The aim of this search is to find the biaxial strain in the (001) plane at which the band gap of Ba3HfSn2O9 (P4/mmm) reaches 2.472 eV, within 0.020 eV. Each run is an r2SCAN calculation in VASP 6.6.1. The set of settings for which runs can be carried out is fixed to -3, -2, -1 and 0 %.

A first run is made at 0 %. It gives 2.240 eV. With the first run at the edge of the available settings already too low, the search can only continue in one direction. It proceeds to -2 %, where the result is 2.479 eV.

With this result inside the tolerance, the workflow stops, having used two runs in total. From an interpolation between the calculated runs, the value of exactly 2.472 eV corresponds to about -1.94 %.